At which thickness of a film with (100) faces does the electron affinity of BaAl2Te4 (I422) come to 3.46 eV, within a tolerance of 0.03 eV? This is established through calculations with PBEsol using GPAW 26.7.0. Only the settings 4.2, 8.5, 12.7 and 16.9 Å are accessible to calculation.

A first calculation is carried out at 16.9 Å and returns 3.73 eV. The search began at the edge of the range of settings, where the computed value proved too high. All remaining candidates lie on a single side, and among them 12.7 Å is examined next, with a result of 3.62 eV. Since the previous change was in the right direction but too small, the setting is advanced to 8.5 Å, where the result is 3.45 eV. The result is therefore close enough to the target of 3.46 eV, and the search ends after three runs.